### ThFe2Si2 (I4/mmm): adjusting strain along [100] under uniaxial stress to reach a given volume per atom

The aim is to find the strain along [100] under uniaxial stress at which ThFe2Si2 (I4/mmm) has a volume per atom of 15.041 Å³ to within 0.009 Å³, using PBEsol in the unnamed code. Only -3.6, -2.4, -1.2 and 0 % can be used as settings for the runs.

The first run, at 0 %, gives 15.226 Å³. So far the result is too high, and stretching a crystal usually gives it more volume. That points to -1.2 %, which gives 15.168 Å³. A straight line through the last two runs reaches the target at about -3.8 %. The nearest available setting is -3.6 %, which gives 15.047 Å³. This is close enough to 15.041 Å³, and the search ends after three runs.